Calculations with PBE (Quantum ESPRESSO 7.5) are used to find the pressure that brings the band gap of Ba2HgB2O6 (R-3m) to 1.505 eV, within 0.020 eV. Calculations are available only at the following settings: 0, 4, 8 and 12 GPa.

The first run, at 8 GPa, gives 1.861 eV. This is above the target. A second run at 4 GPa establishes the direction and gives 1.752 eV. Proceeding in the same direction to 0 GPa gives 1.494 eV. This meets the target of 1.505 eV within tolerance, and the search stops. By interpolation, the setting for a value of exactly 1.505 eV is approximately 0.17 GPa.